**Finding the right mean nearest-neighbour distance among crystals that contain tellurium**

Which of 13 crystals that contain tellurium has a mean nearest-neighbour distance of 2.8100 Å, within 0.0200 Å? We calculate the mean nearest-neighbour distance for one candidate at a time with PET-OMat-S in UPET 0.3.1.

The mean atomic mass is already known for each candidate and is listed below.

```
candidate     structure  mean atomic mass (u)
MnCdTe2           P-4m2                   106
Pb3Te2Se          P-6m2                   159
LiGaTe2           I-42d                    83
MgCdHg2Te3S        Amm2                   119
CdSn2TeSe2         Imm2                   106
MgZnTeSe           Pmm2                    74
CuGeTe2          P4/mmm                    98
GaCuTe2          P4/mmm                    97
CdNiTe2            R-3m                   107
Sc5GeTe4           I4/m                    81
Mg2Cd2TeSeS2       Amm2                    68
InGeBiTe4         I-4m2                   130
Sc4Te3             R-3m                    80
```

Earlier results for crystals that contain tellurium show that those with a higher mean atomic mass mostly have a larger mean nearest-neighbour distance, which helps guide the choice here. Starting with CuGeTe2, the calculation gives 2.8678 Å. With the result above the target, we try LiGaTe2, whose mean atomic mass of 83 u is lower. Its result is 2.6905 Å. The last two results, joined by a straight line, suggest a mean atomic mass of about 93 u. The closest remaining match is GaCuTe2, with 97 u, giving 2.8236 Å. That settles it: this is the crystal the search set out to find.